We search 12 crystals of space group P-3m1 for a minimum direct gap of 1.013 eV within 0.100 eV. The minimum direct gap of each candidate is calculated separately with PBEsol in VASP 6.6.1. We list the formation energy of the candidates in the table below. The values are taken from earlier calculations.

| candidate | formation energy (eV/atom) |
|---|---|
| LaBiO3 | -2.38 |
| Ba2MgS3 | -1.82 |
| Sr2MgS3 | -1.90 |
| LiSbS2 | -0.67 |
| Ga2InBiO6 | -1.66 |
| Ca2MgS3 | -1.95 |
| Mg3TeSe2 | -1.09 |
| ScAu2BiO4 | -1.44 |
| Ge2PbTe3 | -0.17 |
| ZnBe2N2 | -0.70 |
| Mg2SnO3 | -2.08 |
| CdPb2SeS2 | -0.52 |

Among crystals of space group P-3m1, a higher formation energy mostly goes with a smaller minimum direct gap. This is known from earlier results. We use it to choose the next candidate. The first calculation, for ZnBe2N2, gives 3.591 eV. Since the value is too high, Ge2PbTe3 is taken next for its higher formation energy of -0.17 eV/atom. The result is 0.431 eV. A linear estimate from the last two results places the target near a formation energy of -0.27 eV/atom. The closest remaining candidate is CdPb2SeS2, at -0.52 eV/atom, which gives 0.656 eV. This result is too low, so the next candidate should have a lower formation energy. It is LiSbS2, with a formation energy of -0.67 eV/atom, and gives 1.063 eV. This crystal is the one that was sought. Its value matches the target of 1.013 eV within the tolerance.